The aim here is to find the strain along [11-20] under uniaxial stress at which Sn3N4 (P6_3/m) has a uniaxial stress of −0.492 GPa, within 0.100 GPa. The uniaxial stress was calculated with PBE in VASP 6.6.1. The setting can take only the values -1.5, -0.75, +0.75 and +1.5 %, and no other values were available for the calculations.

A first run at +0.75 % gives 0.603 GPa. At this point the value is too high. It is known that more stretching needs more tensile stress. Following this, we chose −0.75 %, which gives −0.505 GPa. This is within the tolerance of the target, and the search ends here.